Here we search among 12 crystals of three elements for a band gap of 1.1 eV. A result within 0.1 eV counts as a match. We calculate the candidates one after another with HSE06@PBE in GPAW 26.7.0. The atomic positions and cell shapes come from an earlier relaxation with r2SCAN+rVV10. To guide the search, we can use the mean atomic mass, which is known for all candidates. Here it is:

```
candidate	structure	mean atomic mass (u)
ZnPbO2	P4mm	76.14
SnICl	Pnma	93.69
Mo4Te7Se	Pm	113.00
GeICl	Pnma	78.33
AlB2N3	Fmm2	15.10
BePbS2	P3m1	70.08
AlBN2	Pmm2	16.45
Ge3PbTe4	Pm	116.94
GaB2N3	Fmm2	22.23
MoTeSe	Cm	100.84
Pb3SeO6	Cmcm	79.66
MgSn5S6	P4mm	67.52
```

When we choose among the candidates, a pattern from earlier results helps. In crystals of three elements, those with a higher mean atomic mass mostly have a smaller band gap. We start with AlBN2, whose band gap comes out as 4.0 eV. The result is above the target. Moving to a higher mean atomic mass leads to Pb3SeO6, whose mean atomic mass is 79.66 u. The calculation gives 3.2 eV. Since the value exceeds the target, the next candidate should have a higher mean atomic mass. The calculation for Ge3PbTe4, whose mean atomic mass is 116.94 u, gives 0.4 eV. A linear estimate from the last two results suggests a mean atomic mass of about 107.62 u. Among the crystals still left, Mo4Te7Se is nearest, at 113.00 u. Its result is 1.1 eV. That is within the tolerance, which means we have found the crystal we wanted.